Finding the biaxial strain in the (001) plane that gives SnPb4Se5 (I4/mmm) the right volume per atom

To settle which biaxial strain in the (001) plane yields a volume per atom of 27.406 Å³ for SnPb4Se5 (I4/mmm), within 0.060 Å³, a series of LDA calculations was run in SIESTA. Runs are available at -0.8, 0, +0.8 and +1.6 % and at no other settings.

At 0 %, the opening run comes out at 27.794 Å³. It is known that stretching a crystal usually gives it more volume. Since the value found so far is too high, the search shifts accordingly to −0.8 %, where the result is 27.383 Å³. The result sits close enough to the target to count as a hit, and the search finishes after two runs.